The task is to find the pressure for which the volume per atom of WMo3Se2S6 (Cm) equals 17.2 Å³, allowing 0.1 Å³. Runs are done with LDA in SIESTA 5.4.2. Calculations are limited to the settings 0, 1.5, 3 and 6 GPa.

At 0 GPa the result is 17.7 Å³. 3 GPa next, because the value is too high and pressure lowers the volume per atom. Result: 16.9 Å³. Drawing a straight line through the last two points puts the target near 1.9 GPa. The closest setting on offer is 1.5 GPa. Result: 17.2 Å³. This is close enough to 17.2 Å³, so the search ends here, after three runs.

The runs, tabulated in the order they were performed:

```json
[
  {"pressure (GPa)": 0, "volume per atom (Å³)": 17.7},
  {"pressure (GPa)": 3, "volume per atom (Å³)": 16.9},
  {"pressure (GPa)": 1.5, "volume per atom (Å³)": 17.2}
]
```